Sought: the share of Co replaced by Ir that gives Co4C (Pm-3m) a lattice parameter a of 3.7739 Å ± 0.0200 Å. Method: PBE. Program: VASP 6.6.1. Calculations are available only at 0, 25, 50, 75 and 100 %.

Run 1: 0 %, result 3.7280 Å.

The value from the first run, taken at the outermost setting, was too low. This left one side of the range open, and 25 % was tried next, with the result 3.7805 Å. This is within the tolerance of the target, and the search ends.